Question: at which strain along [001] under uniaxial stress does the volume per atom of RuGe (CsCl type) reach 13.087 Å³, within 0.020 Å³? Calculations with LDA in GPAW 26.7.0 are used to answer it. The settings at which a run can be performed are -2.4, -1.2, 0, +1.2 and +2.4 %, and no intermediate values are available.

At +1.2 %, the first calculation yields 13.281 Å³. The current value is too high. Since stretching a crystal usually gives it more volume, the next run moves to 0 %, which gives 13.199 Å³.

The last two runs define a straight line that meets the target at about -1.6 %. At -1.2 %, the nearest setting available, the result is 13.118 Å³. Still short of the target, so the setting is pushed further to -2.4 %. Result: 13.041 Å³. Neither -2.4 % nor -1.2 % reaches the tolerance, although the target of 13.087 Å³ lies between their results and the two settings are neighbours. The search therefore ends without a match. Closest: -1.2 %, with 13.118 Å³. By linear interpolation, the target would be reached at about -1.7 %.